### Search over pressure for a set mean nearest-neighbour distance in SrCaSi (Pnma)

PET-OMAD-S calculations in UPET are used to find the pressure that gives SrCaSi (Pnma) a mean nearest-neighbour distance of 2.99 Å. A result within 0.01 Å counts as a match. Only 0, 2, 4 and 8 GPa can be used as settings.

The first run, at 0 GPa, gives 3.09 Å. A value that is too high calls for a change of setting. It is known that pressure usually brings the atoms closer together. This points to 4 GPa. With 4 GPa, the value is 3.00 Å. The result meets the target within the tolerance. No further runs are needed.